I want the biaxial strain in the (0001) plane at which HfS2 (CdI2 type) has a strain normal to the plane of -0.83 %, to within 0.08 %. The runs are PBE+D3(BJ) calculations in GPAW. Runs are possible at -2, -1, +1 and +2 % only, so I have to work with those points.

Run 1, at -2 %, gives 0.73 %. The last result is too high, and a crystal that is stretched in a plane usually gets thinner across it. I therefore chose +1 % as the next setting. Result: -0.41 %.

Taking the last two points as a straight line puts the target at roughly +2.1 %, so I go to +2 %, the nearest setting. It gives -0.84 %. This is close enough to -0.83 %, and the search ends.